Which of 11 crystals of space group P3m1 has a density of 6.15 g/cm³, to within 0.06 g/cm³? We calculate the density for one candidate at a time, using GFN1-xTB in tblite 0.8.0. Before we start, here is the mean atomic mass of each candidate, which is known in advance.

| candidate | mean atomic mass (u) |
|---|---|
| Al4BiAs3 | 68 |
| ZrSi4Ge2C3 | 38 |
| Ge3Sn4Pb | 112 |
| Si7SnC8 | 26 |
| Al3BAs4 | 49 |
| Ga5SbAs6 | 77 |
| AlIn3As3P | 78 |
| SiC7 | 14 |
| AlGa3In4P8 | 59 |
| Al6SbAs3P2 | 48 |
| AlB5As2P4 | 30 |

For crystals of space group P3m1, earlier results suggest that the density is mostly higher where the mean atomic mass is higher. This is our guide in choosing the next candidate.

We start with SiC7, whose density comes out as 3.42 g/cm³.

That falls short of the target, so we choose a candidate with a higher mean atomic mass, namely Ge3Sn4Pb at 112 u. The calculation gives 6.13 g/cm³.

That falls within the tolerance, so the search among the crystals is complete.